This part looks for the biaxial strain in the (100) plane that gives YSc4GaN6 (Cm) a volume per atom of 11.456 Å³, within 0.010 Å³. All runs use PBEsol in VASP 6.6.1. The workflow supports runs at -0.5, 0, +0.5 and +1 % and at no other settings.

Our first run is at +1 % and gives 11.721 Å³.

With the value too high at this point, the physics helps: stretching a crystal usually gives it more volume. Following that, the next setting is +0.5 %, which gave 11.633 Å³.

A straight line through the last two runs reaches the target at about -0.51 %. The nearest available setting is -0.5 %, which gives 11.462 Å³.

That is inside the tolerance for a target of 11.456 Å³, so we stop after three runs.